## Identifying which of the crystals of four elements meets a set estimated Vickers hardness

This search looked for a crystal among 11 crystals of four elements whose estimated Vickers hardness was 4.8 GPa to within 0.2 GPa. Each candidate was calculated separately with PBEsol in the unnamed plane-wave code.

For each candidate, bulk modulus was available from earlier calculations and is shown here.

```
candidate	structure	bulk modulus (GPa)
Al2GaIn2Sb5	R3m	48
AlGa2In3P6	P3m1	74
AlInBP3	Cm	95
In6Sb2AsP3	P3m1	54
Ga5SbAs3P	R3m	66
AlGaSbAs	P3m1	59
AlIn2AsP2	P3m1	68
AlGa3In2N6	P31m	169
Al5SbAs3P	R3m	70
Al3Ga2InP6	Pm	82
AlGa2In2Sb5	I-4m2	48
```

Among crystals of four elements, a higher bulk modulus had mostly gone with a higher estimated Vickers hardness in earlier results, and the choice was guided by this.

The search began with Ga5SbAs3P, whose estimated Vickers hardness came out as 5.9 GPa. To bring the value down toward the target, In6Sb2AsP3 was taken next for its lower bulk modulus of 54 GPa. The result was 3.6 GPa. A straight line through the last two results put the target at a bulk modulus of about 60 GPa. Of the remaining candidates, AlGaSbAs came nearest, with 59 GPa, and it gave 4.9 GPa. This crystal was within the tolerance of the target, and the search ended after three runs.